Finding a crystal with a chosen degree of spin polarisation near the Fermi level among crystals of space group P-3m1

Out of 9 crystals of space group P-3m1, I looked for one with a degree of spin polarisation near the Fermi level of 98.7 %, within 2.0 %. Each candidate was calculated in turn using PW91 in FLEUR. Before these calculations, the structures were relaxed using a different method, PBEsol. Below is a table of the candidates with their mean atomic mass, which is already known.

```
candidate  mean atomic mass (u)
NbMnAs2                   74.42
Ni2Pd                     74.60
CoCuPd                    76.30
Co2Pd                     74.76
FeCo2                     57.90
Nd2Se3                   105.08
Co2Ru                     72.98
LuScMn2O6                 42.58
Co2W                     100.57
```

The choice of candidates was guided by earlier results for crystals of space group P-3m1, in which a higher mean atomic mass is mostly accompanied by a higher degree of spin polarisation near the Fermi level.

1. For the first candidate, Ni2Pd, the degree of spin polarisation near the Fermi level is 76.0 %.
2. Since the result is too low, I moved to Co2W, whose mean atomic mass is higher at 100.57 u, and this gives 40.5 %.
3. The result for Co2W moved away from the target, against the rule of thumb, so the mean atomic mass is clearly not all that matters. The search continues below. Since the result is too low, I moved to Nd2Se3, whose mean atomic mass is higher at 105.08 u, and this gives 100.0 %.

This lies close enough to the target of 98.7 %, so the search ended with this crystal after three runs.